This search covers 10 crystals of three elements. It seeks a formation energy of −0.8354 eV/atom (tolerance 0.0800 eV/atom) and calculates it with MACE-MPA-0 in MACE 0.3.16 for one candidate at a time.

Earlier calculations give the following mean nearest-neighbour distance for the candidates.

| candidate | structure | mean nearest-neighbour distance (Å) |
|---|---|---|
| Si4Ge7Sn5 | P3m1 | 2.5077 |
| GeSn3O8 | R-3 | 1.9934 |
| BaCaGa8 | Cmmm | 2.7743 |
| ZrTaC2 | C2/m | 2.2603 |
| Mg3Zn5O8 | Pm | 1.9688 |
| ScNi2Sn | Heusler | 2.7097 |
| TiSnO4 | R-3m | 2.1352 |
| MgZrO3 | R-3 | 2.0631 |
| Nb4C3N | Pm-3m | 2.2407 |
| AlIn2P3 | P3m1 | 2.4780 |

Earlier results show a pattern for crystals of three elements. Those with a larger mean nearest-neighbour distance mostly also have a higher formation energy, which guides the next pick.

First: ScNi2Sn, with a formation energy of −0.5617 eV/atom.

Too high. Next comes Si4Ge7Sn5, with a smaller mean nearest-neighbour distance of 2.5077 Å, giving 0.0874 eV/atom.

The rule of thumb fails for Si4Ge7Sn5, whose result moved off target. Since mean nearest-neighbour distance is not all that counts, more candidates follow. As the result exceeds the target, the next candidate should have a smaller mean nearest-neighbour distance. ZrTaC2, with 2.2603 Å, yields −0.8071 eV/atom.

The match to −0.8354 eV/atom identifies this crystal as the one sought. Three runs were made in all.